This section determines the shear strain between [0001] and [11-20] at which FeCo (WC type) has a Fermi velocity of 2.08 ×10⁵ m/s, within 0.01 ×10⁵ m/s, using PBEsol in FLEUR. Geometries come from an earlier relaxation with PBE. Runs are restricted to 0, +2.25, +4.5 and +6.75 %, and no intermediate settings can be computed.

With the first setting, +6.75 %, the value is 2.04 ×10⁵ m/s.

Because the opening run already used the outermost setting and came out too low, the search could move in one direction only. The next run used +4.5 %, with the result 2.08 ×10⁵ m/s.

Since the result falls within the tolerance of the target, the search ends.